Which of 15 crystals that contain manganese has a maximum atomic spin moment of 0.929 μB, within 0.100 μB? The maximum atomic spin moment is computed one candidate at a time with PBEsol in Quantum ESPRESSO. Each candidate's volume per atom, from earlier calculations:

| candidate | structure | volume per atom (Å³) |
|---|---|---|
| MnAsO3 | R3m | 12.490 |
| CsMnSb | P4/nmm | 31.524 |
| MnAuP | P-62m | 15.181 |
| Ti2MnFe | P4/mmm | 12.561 |
| VMnAs2 | P-3m1 | 14.929 |
| Mn3CuC | Pm-3m | 10.815 |
| MnFe2Co2 | C2/m | 11.001 |
| Mn2InSb | P-6m2 | 18.009 |
| Mn2PdSe2S | P3m1 | 17.076 |
| LiMn4O8 | R-3m | 10.589 |
| Mn3Co3Ni2N2 | Pmmm | 10.087 |
| MnO2 | Pnnm | 9.007 |
| MnFePdPt | Cmmm | 13.782 |
| MnBeN2 | P6_3/mmc | 7.027 |
| Mn2SeO | R-3m | 13.245 |

Among crystals that contain manganese, those with a larger volume per atom have mostly had a larger maximum atomic spin moment in earlier results. That guides which candidate to try.

First up: LiMn4O8, giving 2.314 μB. Since the value is too high, the next candidate is MnBeN2, whose volume per atom is smaller (7.027 Å³). Result: 0.982 μB. So this one matches 0.929 μB, and the search ends here.